Finding the pressure that gives CeIr5 (P6/mmm) a chosen density of states near the Fermi level

The aim here is to find the pressure that gives CeIr5 (P6/mmm) a density of states near the Fermi level of 1.122 states/eV per atom, within 0.005 states/eV per atom. All runs use PBEsol, in the unnamed code. Values can be obtained at 0, 5, 10, 15 and 20 GPa, but not in between.

The first run, at 0 GPa, gives 1.227 states/eV per atom. Too high a result at the end of the range leaves only one direction open. The first run gave such a result. The next run therefore uses 5 GPa. It yields 1.195 states/eV per atom. By a linear estimate from the last two runs, the target lies at about 16.4 GPa. The next run is at 15 GPa, the closest setting. It gives 1.145 states/eV per atom. A straight line through the last two points crosses the target at about 19.6 GPa. The run at 20 GPa, the nearest setting, gives 1.123 states/eV per atom. The result is close enough to the target. The search took four runs.